## On the biaxial strain in the (001) plane at which Al2GaAs2P (I-4m2) attains a set mean nearest-neighbour distance

The search concerns Al2GaAs2P (I-4m2): which biaxial strain in the (001) plane gives a mean nearest-neighbour distance of 2.466 Å, within 0.001 Å? It is carried out with PBE in VASP 6.6.1. Runs can be performed at the following settings only: 0, +1, +2 and +3 %.

A first run at 0 % gives 2.440 Å. The value so far is too low. Since stretching a crystal usually moves its atoms apart, +2 % was run next. It gave 2.457 Å. A straight line through the two latest results meets the target at about +3.1 %. The setting +3 % is taken as nearest and gives 2.466 Å. With this, the target of 2.466 Å is matched within the tolerance. The search ends here.

All runs described above are listed below in the order in which they were made.

```
strain (%)  mean nearest-neighbour distance (Å)
0                                         2.440
2                                         2.457
3                                         2.466
```